At which biaxial strain in the (001) plane does the mean nearest-neighbour distance of MgTl (CsCl type) come to 3.1279 Å, within 0.0010 Å? The question was answered with PBEsol calculations carried out in Quantum ESPRESSO 7.5. Runs are available at -0.75, 0, +0.75 and +1.5 % and at no other settings, which means the setting in question can only be one of these.

At −0.75 %, the first value obtained is 3.1214 Å. It is known that stretching a crystal usually moves its atoms apart. With the current value too low, this pointed the search toward +0.75 %, and the run there gave 3.1380 Å.

A straight line through the last two runs reaches the target at about −0.16 %, so the nearest available setting, 0 %, is taken next and gives 3.1284 Å. This lies within the tolerance, so the search ends here after three runs.